The task is to find the share of S replaced by Se at which the volume per atom of Cu3AsS4 (P-43m) reaches 21.215 Å³, within 0.200 Å³. r2SCAN+D4 calculations in the unnamed plane-wave code provide the answer. The available runs cover 0, 25, 50, 75 and 100 % and no settings in between.

A first calculation at 0 % returns 17.941 Å³. The search opens at the extreme end of the range, and the result there is too low. That leaves settings on one side only. We run 50 % next and obtain 19.490 Å³.

We need to go further in the same direction and run 75 %, which returns 20.308 Å³. The last step goes the right way but not far enough, so the next run moves on to 100 %. It gives 21.147 Å³. The result lies within the tolerance, which ends the search after four runs.